A search through crystals that contain magnesium for a given band gap

The task is to find a crystal among 8 crystals that contain magnesium whose band gap is 1.2 eV. A deviation of 0.2 eV is allowed. We calculate one candidate after another with PBE+D4 in CP2K 2026.2. The crystal structures were relaxed beforehand with r2SCAN.

For all candidates, the mean atomic mass is known in advance. It is listed below.

| candidate | mean atomic mass (u) |
|---|---|
| MgZn3O4 (I-42m) | 35.6 |
| MgCd3O4 (Pm-3m) | 53.2 |
| Mg2SiO4 (Pbam) | 20.1 |
| Mg3CdO4 (Pm-3m) | 31.2 |
| MgO (rock salt) | 20.2 |
| Mg2SiO4 (spinel) | 20.1 |
| MgCdO2 (P4/mmm) | 42.2 |
| Mg2SiO4 (Pnma) | 20.1 |

Earlier data on crystals that contain magnesium help here. In these, the band gap is mostly smaller where the mean atomic mass is higher. This tells us which candidate to try.

We begin with MgO, which gives 4.8 eV. The result is above the target. The next candidate should have a higher mean atomic mass. We take MgCdO2, whose mean atomic mass is 42.2 u. It gives 0.4 eV. A straight line through the last two results puts the target at a mean atomic mass of about 38.2 u. Of the remaining candidates, MgZn3O4 comes nearest, with 35.6 u. It gives 1.3 eV. The tolerance is met. We have found the crystal we were looking for.